Dependence of the electron affinity of MgO (rock salt) on the thickness of a film with (110) faces

A search was made for the thickness of a film with (110) faces at which the electron affinity of MgO (rock salt) equals 2.49 eV to within 0.02 eV, using PBE as implemented in GPAW. All calculations start from geometries that had been relaxed with PBEsol. Only the settings 4.5, 7.4, 10.4 and 13.4 Å can be examined, as the runs are restricted to these values.

A first run at 4.5 Å produces 3.08 eV.

With the first run placed at one end of the range of settings and its result too high, the remaining candidates all lay on one side, and the following run, at 10.4 Å, gave 2.50 eV.

This lies within the tolerance, and the search ended there.